**Films with (100) faces: search for a given surface energy**

Among 11 films with (100) faces, we looked for a surface energy of 0.396 J/m² to within 0.090 J/m², calculating one candidate at a time with PET-MAD-S 1.6 in UPET.

Each candidate's mean nearest-neighbour distance had been calculated earlier. These values are given below.

| candidate | crystal structure | film | mean nearest-neighbour distance (Å) |
|---|---|---|---|
| HfSi(100) | Pnma | 6.9 Å | 2.53 |
| InSb(100) | I-4m2 | 11.6 Å | 3.01 |
| GaSb(100) | I-4m2 | 16.4 Å | 2.82 |
| TiWO4(100) | Pmma | 5.9 Å | 1.86 |
| Si2SnC3(100) | Imm2 | 6.5 Å | 1.86 |
| Ga2InSbAs2(100) | Imm2 | 8.4 Å | 2.51 |
| TaGa3(100) | I4/mmm | 7.7 Å | 2.67 |
| AlIn2N3(100) | Cmc2_1 | 5.1 Å | 1.96 |
| GaIn2As3(100) | I-4m2 | 8.4 Å | 2.54 |
| HfTiN(100) | Pmn2_1 | 4.7 Å | 2.03 |
| ZrTiSi3Ge(100) | C2 | 8.6 Å | 2.52 |

Earlier results for films with (100) faces showed that those with a larger mean nearest-neighbour distance mostly have a lower surface energy. This guided the choice of candidates.

The search began with GaIn2As3(100). Its surface energy was 0.573 J/m². Too high. The next candidate, GaSb(100), had a larger mean nearest-neighbour distance of 2.82 Å and came out at 0.420 J/m². This crystal met 0.396 J/m², which ended the search after two runs.